### Tuning the band gap of Si3GeO8 (Cmmm) by biaxial strain in the (001) plane

Sought: the biaxial strain in the (001) plane at which Si3GeO8 (Cmmm) has a band gap of 3.60 eV, within 0.02 eV. Calculated with LDA in SIESTA 5.4.2. No settings other than -1.6, -0.8, 0, +0.8 and +1.6 % are available for runs.

Starting at 0 % gives 3.80 eV. This is too high, and one run does not show which way to go. A second run at +0.8 % gives 3.70 eV. Taking the last two runs as a straight line, the target falls at about +1.60 %. The closest setting available, +1.6 %, yields 3.60 eV. That is close enough to the target, so the search stops here.